I ask at which thickness of a film with (11-20) faces the mean nearest-neighbour distance of BN (wurtzite) reaches 1.4660 Å, within 0.0020 Å, and answer this with PBE calculations in Quantum ESPRESSO. I could only run calculations at 3.8, 5.1, 6.4 and 7.7 Å, so the answer is restricted to these settings.

I begin at 3.8 Å, where I find 1.4611 Å.

My first result, obtained at one limit of the settings, was below the target. With only one direction left to explore, I ran 5.1 Å next and obtained 1.4653 Å.

This matches the target of 1.4660 Å within the tolerance, so I stopped the search after two runs.